**Pressure and the lattice parameter c of MgF2 (rutile)**

Question: at which pressure does the lattice parameter c of MgF2 (rutile) reach 2.994 Å, within 0.003 Å? Answered by calculations with LDA in SIESTA. Only the settings 0, 3, 6 and 9 GPa are available for calculation.

The first run is at 6 GPa and gives 3.015 Å. Result so far: too high. Known relation: pressure usually shortens the lattice parameters. Next setting accordingly: 9 GPa. Value: 2.996 Å. The result lies within the tolerance around the target 2.994 Å. The search stops after two runs.